For CrN (WC type), we look for the thickness of a film with (11-20) faces that gives a surface energy of 1.40 J/m² within 0.01 J/m². The surface energy is calculated with SevenNet-0, using SevenNet 0.13.0. The available settings are 5.4, 6.7, 8 and 9.4 Å. Values between them cannot be run.

Starting at 9.4 Å, the calculation gives 1.36 J/m².

The result of the first run, made at the edge of the range of settings, was below the target. This leaves settings on one side only. Of these, 8 Å is run next, with the result 1.40 J/m². This lies within the tolerance around the target, and the search is complete after two runs.